Screening crystals of space group P4/nmm by longitudinal speed of sound

Which of 13 crystals of space group P4/nmm comes to a longitudinal speed of sound of 4.8 km/s, give or take 0.1 km/s? To find out, MACE-MPA-0 calculations in MACE are run for one candidate at a time. The following table gives, for each candidate, the volume per atom obtained in earlier calculations.

\begin{tabular}{lr}
\hline
candidate & volume per atom (Å³) \\
\hline
TaNbC2 & 11.32 \\
BaMgGa & 31.66 \\
NbCr2WN2 & 10.98 \\
AlGaFe2Co4 & 11.75 \\
WPO5 & 12.12 \\
MoSiAs & 15.46 \\
TiVC & 11.54 \\
NiPd & 13.27 \\
BaSrZrSnO6 & 14.70 \\
HfTaN & 14.54 \\
KSrZrNbO6 & 14.13 \\
YScSb & 25.86 \\
ScInN2 & 12.28 \\
\hline
\end{tabular}

For crystals of space group P4/nmm, earlier calculations indicate that where the volume per atom is larger, the longitudinal speed of sound is mostly lower. This trend steers the search.

1. Starting with AlGaFe2Co4, the calculation gives 6.6 km/s.
2. To bring the result down, a crystal with a larger volume per atom is needed, and MoSiAs, with a volume per atom of 15.46 Å³, gives 6.5 km/s.
3. That is too high, so a crystal with a larger volume per atom is chosen next: YScSb, whose volume per atom is 25.86 Å³. It gives 4.8 km/s.

With this the result falls inside the tolerance, which identifies the crystal that was looked for.